Matching a prescribed band gap within a set of crystals that contain sulfur

One at a time, 9 crystals that contain sulfur are calculated with r2SCAN50 in VASP until one gives a band gap of 3.791 eV within 0.040 eV. Crystal structures were relaxed beforehand with PBEsol.

Each candidate's mean atomic mass, available beforehand, is tabulated below.

```
candidate          mean atomic mass (u)
AlIn3S4 (Pm)                      62.46
ZnAg2SnS4 (I-42m)                 66.01
AlS (Pnnm)                        29.52
ZnAg2SnS4 (Ama2)                  66.01
ZnAg2SnS4 (I-4)                   66.01
AlInS2 (Pmn2_1)                   51.48
ZnAg2SnS4 (Aem2)                  66.01
Al3InS4 (Pm)                      40.50
InS (Pnnm)                        73.44
```

For crystals that contain sulfur, earlier results show that a higher mean atomic mass mostly goes with a smaller band gap. This trend guides the choice of the next candidate.

The calculation for AlIn3S4 comes first and returns 4.244 eV.

A higher mean atomic mass is needed, and InS (73.44 u) is calculated next, returning 3.774 eV.

Matching the target of 3.791 eV, this crystal is the one sought, found after two runs.